The aim was a transverse strain of −0.358 % for LaPt5 (P6/mmm), within 0.050 %, by adjusting the strain along [1-100] under uniaxial stress. All runs were optB88-vdW calculations in CP2K. We can run at -1.6, -0.8, +0.8 and +1.6 %, but not at anything in between or beyond those.

Starting at −0.8 %, I obtained 0.259 %. So far the value had come out too high. As a crystal that is stretched in one direction usually shrinks across it, the sensible next step was +1.6 %, and that run gave −0.492 %. Fitting a straight line to the last two runs points to about +1.17 %. The run at +0.8 %, as close to that as the settings allow, gave −0.249 %. So the search ends without a match. The target, −0.358 %, falls between the results for the neighbouring settings +0.8 % and +1.6 %, and neither is within the tolerance. The closest result is −0.249 %, for +0.8 %. On a straight line between the two, the target would be met at about +1.16 %.

For reference, here are all the runs described above, in the order I did them.

| strain (%) | transverse strain (%) |
|---|---|
| −0.8 | 0.259 |
| 1.6 | −0.492 |
| 0.8 | −0.249 |